The goal is a minimum direct gap of 2.640 eV, within 0.070 eV. There are 11 crystals that contain tin to choose from, and each is calculated with PW91 in ABINIT only when needed. Before these calculations, the structures had been relaxed with another method, PBEsol.

The following table gives the mean atomic mass, which is known in advance for all candidates:

| candidate | mean atomic mass (u) |
|---|---|
| Sr2CaGa3Sn3H3 (R3) | 65.3 |
| CdSnO3 (R3c) | 55.8 |
| BaSr2Sn3O9 (P4/mmm) | 54.2 |
| SnO2 (P3_121) | 50.2 |
| Ge2SnO6 (C222) | 40.0 |
| TiSnPb2O6 (Pmm2) | 67.7 |
| SnC2O6 (C222) | 26.5 |
| SnO2 (Pbcn) | 50.2 |
| ZnSnO3 (R3c) | 46.4 |
| Ti2SnO6 (C222) | 34.5 |
| Ba2TiSnO6 (P4/mmm) | 53.7 |

In earlier results for crystals that contain tin, crystals with a higher mean atomic mass mostly show a smaller minimum direct gap. That is the rule used here to select candidates.

The first candidate is Ti2SnO6, with a minimum direct gap of 3.631 eV.

With the value above the target, SnO2 (P3_121) is chosen for its higher mean atomic mass of 50.2 u. It yields 1.885 eV.

From a linear estimate based on the last two results, the target lies near a mean atomic mass of 43.4 u. We take ZnSnO3 (46.4 u) and get 1.290 eV.

Moving to ZnSnO3 took the value away from the target. Since mean atomic mass does not tell the whole story, the search continues. Since the result is too low, we pick a crystal with a lower mean atomic mass, namely Ge2SnO6 (40.0 u), and get 2.598 eV.

The search among the candidates therefore ends with this crystal, whose result lies within the tolerance.